**Searching crystals with the fluorite structure for a given density**

We look among 9 crystals with the fluorite structure for one whose density equals 4.71 g/cm³ to within 0.10 g/cm³. Each candidate in turn receives a PW91 calculation in VASP. Before any calculation, we have the mean atomic mass of every candidate, as follows.

```json
[
  {"candidate": "PtSn2", "mean atomic mass (u)": 144},
  {"candidate": "CaF2", "mean atomic mass (u)": 26},
  {"candidate": "HfS2", "mean atomic mass (u)": 81},
  {"candidate": "SrBr2", "mean atomic mass (u)": 82},
  {"candidate": "GaSn2", "mean atomic mass (u)": 102},
  {"candidate": "TiS2", "mean atomic mass (u)": 37},
  {"candidate": "SrF2", "mean atomic mass (u)": 42},
  {"candidate": "TiSi2", "mean atomic mass (u)": 35},
  {"candidate": "MgF2", "mean atomic mass (u)": 21}
]
```

Earlier results for crystals with the fluorite structure show that those with a higher mean atomic mass mostly have a higher density. This guides the choice of candidates. A first calculation, for MgF2, returns 3.36 g/cm³. We are below the target and move to TiS2, whose mean atomic mass of 37 u is higher. This gives 3.46 g/cm³. This result is too low, so we turn to a crystal with a higher mean atomic mass: SrF2, whose mean atomic mass is 42 u. It gives 4.16 g/cm³. Too low a value calls for a higher mean atomic mass. With 81 u, HfS2 fits, and its calculation yields 6.69 g/cm³. This search does not reach its target of 4.71 g/cm³. After four runs, the results and the guiding rule confine the mean atomic mass of the wanted crystal to values between 42 u and 81 u, a range that no untried candidate occupies. The value nearest to it is 4.16 g/cm³, obtained for SrF2.